The question is which of 14 point defects in crystals that contain oxygen has a substitution energy of 4.1 eV, within 0.4 eV. The substitution energy is calculated with r2SCAN in the unnamed code, for one candidate at a time.

For each candidate, the change in volume per atom is already known from earlier calculations. The following table gives these values.

| candidate | crystal structure | defect | change in volume (%) |
|---|---|---|---|
| InGaZnO4 | R3m | N-doped, cell of 28 atoms | 0.569 |
| La2MgGeO6 | R-3 | Si-doped, cell of 40 atoms | -1.409 |
| Sc2Ge2O7 | C2/m | In-doped, cell of 33 atoms | 3.380 |
| YTaO4 | P2/c | Ru-doped, cell of 24 atoms | -0.044 |
| Ba2LaTaO6 | R-3 | Ti-doped, cell of 40 atoms | -0.889 |
| MgAlInO4 | R3m | Si-doped, cell of 28 atoms | 1.179 |
| BiFeO3 | R3c | Ga-doped, cell of 40 atoms | -0.155 |
| HfNb3O8 | Immm | N-doped, cell of 24 atoms | 0.120 |
| ScGaO3 | Cm | Hg-doped, cell of 30 atoms | 2.654 |
| ScTaO4 | P2/c | Zr-doped, cell of 24 atoms | 1.153 |
| Sr3SnO | Pm-3m | Bi-doped, cell of 35 atoms | 0.007 |
| MgZnSi2O6 | R3 | V-doped, cell of 40 atoms | 1.696 |
| Na3InP2O8 | C2/m | Se-doped, cell of 42 atoms | 4.665 |
| CoPtO2 | R-3m | Ga-doped, cell of 28 atoms | -0.153 |

Earlier work on point defects in crystals that contain oxygen gives a rule. A larger change in volume per atom mostly means a higher substitution energy. The search follows this rule.

1. The first candidate is In-doped Sc2Ge2O7. Its substitution energy comes out as 3.6 eV.
2. This lies below the target. A crystal with a larger change in volume per atom is tried next: Se-doped Na3InP2O8, at 4.665 %. The result is 4.2 eV.

This crystal fits. Two runs were made in all.